Adjusting the pressure to set the Debye temperature of ZnO (rock salt)

The task here is to find the pressure at which the Debye temperature of ZnO (rock salt) comes to 542.93 K, within 2.00 K. We answer it by calculation with PET-OMAD-S in UPET. Only a discrete set of settings can be examined here, namely 0, 3, 6 and 12 GPa.

The search starts at 0 GPa, where the calculation gives 500.21 K. The first run used a setting at one end of the available range, and its value came out too low. Only the settings on one side of it therefore remain, and the next is 3 GPa, which gives 519.33 K.

The last two runs, joined by a straight line, point to roughly 6.7 GPa. At 6 GPa, the nearest available setting, the result is 530.61 K. A linear estimate from the last two runs places the target near 9.3 GPa. We take the nearest available setting, 12 GPa, and obtain 542.13 K. The target of 542.93 K is thus met within the tolerance, and the search ends.

Taken together, the runs just described form the sequence shown in the table below.

| pressure (GPa) | elastic Debye temperature (K) |
|---|---|
| 0 | 500.21 |
| 3 | 519.33 |
| 6 | 530.61 |
| 12 | 542.13 |